At what share of Y replaced by Sc does the Debye temperature of YNiBi (half-Heusler) reach 295.9 K, within 1.0 K? We answer this with PET-OMAD-S calculations in UPET. The settings open to us are limited to 0, 25, 50, 75 and 100 %.

The run at 100 % comes out at 312.8 K. Starting from an extreme setting gave a value above the target. That leaves only the settings on one side, and 75 % comes next, at 305.6 K. The last two points, joined by a straight line, meet the target at about 41 %. We used 50 %, the nearest setting, which gives 296.1 K. That is within the tolerance of the target, so the search stops here.